Finding the biaxial strain in the (001) plane that gives Zr2N2O (P2_1/m) a chosen strain normal to the plane

What biaxial strain in the (001) plane brings the strain normal to the plane of Zr2N2O (P2_1/m) to −2.08 %? We accept anything within 0.20 % and find it with PET-MAD-S 1.6 calculations in UPET. The list of possible settings is short: -3, -1.5, +1.5 and +3 %. Nothing outside that list can be run.

At +1.5 %, our first calculation comes out at −1.08 %. The result is too high. It helps to recall that a crystal that is stretched in a plane usually gets thinner across it. Following that, we try +3 %, which gives −2.06 %. That is within the tolerance of the target, so the search ends here.